The shear modulus of 12 crystals that contain lanthanum is calculated one candidate at a time, with MACE-MPA-0 in MACE 0.3.16, until one comes within 3 GPa of 28 GPa. For each candidate, the mean nearest-neighbour distance has been determined in earlier calculations:

```
candidate	mean nearest-neighbour distance (Å)
KLaHf2Se6 (P4/mmm)	2.794
LaFePtGe2 (I-4m2)	2.635
La2Al4Ag3Au3 (Amm2)	2.787
LaRu2BiO6 (R3)	2.129
LaGdRu4Si4 (Cmmm)	2.562
LaYAl2O6 (R3)	2.023
La3Si2N3O4 (Immm)	2.113
La3InC (Pm-3m)	2.802
LaTiSe2N (I2_12_12_1)	2.397
La2ScAlO6 (P4/mmm)	2.086
KLaCrO4 (I4mm)	2.100
LaTaPb2O6 (C2/m)	2.156
```

Among crystals that contain lanthanum, earlier calculations indicate that those with a larger mean nearest-neighbour distance generally have a lower shear modulus, and the selection was made on this basis. LaGdRu4Si4 is calculated first and gives 70 GPa. The result lies above the target, so La3InC, whose mean nearest-neighbour distance is larger at 2.802 Å, is calculated next. It yields 29 GPa. Its value lies within the tolerance, and it is thus the crystal sought.